MoSnS4 (P2_1/m): biaxial strain in the (001) plane for a specified volume per atom

This search finds the biaxial strain in the (001) plane for which MoSnS4 (P2_1/m) reaches a volume per atom of 19.608 Å³, with a tolerance of 0.020 Å³. Runs use PBE+D3(BJ) in GPAW. Permitted settings for the runs are -1.5, -1, -0.5 and 0 %. Intermediate values are not available.

A first calculation at 0 % yields 19.852 Å³. Stretching a crystal usually gives it more volume. As the value is too high, -1 % is the next setting to try. It gives 19.611 Å³. The search ends at -1 %: 19.611 Å³ meets 19.608 Å³, after two runs.